Here's the question: at which biaxial strain in the (001) plane does the minimum direct gap of SiGe5N8 (I-4) reach 2.7 eV, to within 0.1 eV? We answer it with LAK calculations in VASP. One thing to keep in mind is that the structures were relaxed beforehand with a different method, PBE. Our options for the calculation are -3, -1.5, 0, +1.5 and +3 %. Any answer has to be one of these.

Our first run is at −1.5 %, and it returns 3.2 eV. Too high, then. With a single point there's no telling which direction helps, so we try −3 % and get 3.3 eV. The last step moved away from the target, so now we try 0 %, on the opposite side. It gives 3.0 eV. If the change were linear, the target would be at about +3.0 %. Nearest to that is +3 %, and the run there gives 2.5 eV. A linear estimate from the last two runs points to about +1.8 %. Taking the nearest available setting, +1.5 %, we get 2.7 eV. So we are within the tolerance of the target and can stop here.

Below is every run from the steps above, kept in the order they happened.

```
strain (%)	minimum direct gap (eV)
-1.5	3.2
-3	3.3
0	3.0
3	2.5
1.5	2.7
```